A value of the share of Sb replaced by As is sought for which Al2InB3Sb6 (Cm) has a lattice parameter b of 12.10 Å, within 0.05 Å. The lattice parameter b is calculated with PET-OMat-S using UPET 0.3.1. Calculations are available only at the settings 0, 16.7, 50, 83.3 and 100 %.

Starting at 50 %, the calculation yields 11.74 Å. This is too low. Since one run does not show which direction to take, a second run is made at 83.3 %, giving 11.47 Å. A linear estimate from the last two results places the target near 6 %. The closest setting available is 0 %, which yields 12.23 Å. From a straight line through the two latest points, the target is expected at about 14 %. A run at 16.7 %, the nearest possible setting, gives 12.09 Å. The tolerance is met, and no further runs are needed. In all, four runs were made.